Finding the shear strain between [100] and [001] that gives ZrO2 (Pbcn) the wanted band gap

Our question is this: which shear strain between [100] and [001] brings the band gap of ZrO2 (Pbcn) to 3.702 eV, to within 0.003 eV? To find out, we run calculations with PBE in SIESTA. Keep in mind that the structures were first relaxed with PBEsol, and only then were the values calculated with another method. One practical point before we go on: calculations can be done only at 0, +2.25, +4.5 and +6.75 %.

For a start, we try +6.75 %, which gives 3.608 eV. Here is what we know so far: the first run used the end of the range, and its value is too low. The remaining settings all lie on one side of it. Trying +2.25 % next, we get 3.702 eV. Good, that lies within the tolerance of the target value. The search ends here.